### Setting the pressure to hit a target maximum zone-centre phonon frequency without LO shift for Y (hcp)

To find the pressure that gives Y (hcp) a maximum zone-centre phonon frequency without LO shift of 152.8 cm⁻¹ (within 0.5 cm⁻¹), I ran VASP with PBEsol at several settings. Keep in mind that the settings are limited to 0, 1, 2 and 4 GPa.

I began with a run at 4 GPa. It came out at 161.8 cm⁻¹. The value from the first run was too high, and that run already used an extreme setting. So the search can only go one way. 1 GPa comes next and gives 155.8 cm⁻¹. From the last two runs, a linear estimate gives roughly −0.5 GPa. So I ran 0 GPa, the nearest setting. That gave 152.8 cm⁻¹. This lies within the tolerance of the target. The search took three runs.